Among 10 films with (001) faces, one with an ionisation energy of 6.720 eV, within 0.100 eV, was sought. Candidates were calculated one after another with LDA, using CP2K. Below, each candidate is listed with its band gap, taken from earlier calculations.

| candidate | crystal structure | film | band gap (eV) |
|---|---|---|---|
| AlN(001) | rock salt | 8.1 Å | 3.7 |
| BiPO4(001) | Cmcm | 10.8 Å | 3.6 |
| NaAsBrF5(001) | – | 8 Å, Br at the surface | 2.8 |
| CaMoO4(001) | I4_1/a | 8.5 Å | 3.2 |
| ScInN2(001) | I4_1/amd | 9.1 Å | 0.2 |
| PbSe(001) | – | 9 Å, Pb at the surface | 0.7 |
| Zr3Si3Se4O8(001) | – | 8 Å, Se at the surface | 0.3 |
| SnSO(001) | P2_13 | 5.7 Å | 0.4 |
| KClO4(001) | – | 7 Å, O at the surface | 5.4 |
| KSClO3(001) | – | 7 Å, S at the surface | 2.2 |

Among films with (001) faces, a larger band gap had mostly gone with a higher ionisation energy in earlier results. The choice was guided by this.

The first candidate was KSClO3(001), whose ionisation energy came out as 5.889 eV. A candidate with a larger band gap was needed because the result was too low. CaMoO4(001), with 3.2 eV, gave 7.678 eV. A straight line through the last two results put the target at a band gap of about 2.7 eV. Of the remaining candidates, NaAsBrF5(001) came nearest, at 2.8 eV, and it gave 7.427 eV. After three runs, the search ended without a match. The results so far and the rule that guided the search placed the band gap of the wanted crystal between 2.2 eV and 2.8 eV, but none of the untried candidates fell in that range. The closest result was that of NaAsBrF5(001), at 7.427 eV.